This search looks for the share of Pb replaced by Sn that gives LaPb3 (Cu3Au type) a maximum zone-centre vibration frequency of 119.00 cm⁻¹, within 1.00 cm⁻¹. All runs use PBEsol in VASP. The available settings are 0, 33.3, 66.7 and 100 %, and no others can be run.

The first result, at 33.3 %, is 128.84 cm⁻¹. That is too high, and from one run we cannot tell which way to go, so the second run is at 66.7 %. It gives 139.45 cm⁻¹.

A linear estimate based on the last two runs lands at about 2 %. The run at the nearest setting, 0 %, gives 119.52 cm⁻¹. This is close enough to the target of 119.00 cm⁻¹, which ends the search after three runs.